Using MACE-MPA-0 in MACE 0.3.16, we calculate the bulk modulus of 8 crystals of space group Pmc2_1 that contain boron one by one until one reaches 187 GPa within 4 GPa. The table lists the mean nearest-neighbour distance of each candidate as obtained in earlier calculations.

```
candidate  mean nearest-neighbour distance (Å)
LuYB8                                     1.89
FeMoB2                                    1.98
LaLuB8                                    1.92
AlBPN                                     1.80
AlBAsN                                    1.83
InBPN                                     1.87
MnFeB2                                    1.94
ScNbB2                                    2.13
```

Among crystals of space group Pmc2_1 that contain boron, a larger mean nearest-neighbour distance has mostly gone with a higher bulk modulus in earlier results, and the choice follows this. We start with AlBAsN. Its bulk modulus comes out as 94 GPa. The value falls short, so we choose a larger mean nearest-neighbour distance. MnFeB2, with 1.94 Å, gives 197 GPa. A straight line through the last two results meets the target at a mean nearest-neighbour distance of about 1.93 Å, so we calculate LaLuB8, the nearest remaining at 1.92 Å, and get 185 GPa. The target of 187 GPa is met, and the search ends with this crystal.